The question here is at which strain along [001] under uniaxial stress the band gap of Ga3AlAs4 (Cm) reaches 0.63 eV, within 0.02 eV. I answered it with PBE calculations in CP2K. I took the structures from an earlier relaxation with PBEsol. Only a fixed set of settings could be run, namely 0, +1.5, +3 and +4.5 %.

The starting point was 0 %, where the value came out as 0.68 eV.

Since the first result, taken at the outermost setting, was too high, only one direction was left to explore. The next run used +1.5 % and returned 0.60 eV.

This search found no suitable setting. For the neighbouring settings 0 % and +1.5 %, the results lie on either side of 0.63 eV, each outside the tolerance. I take +1.5 %, at 0.60 eV, as the closest, and linear interpolation suggests about +0.9 %.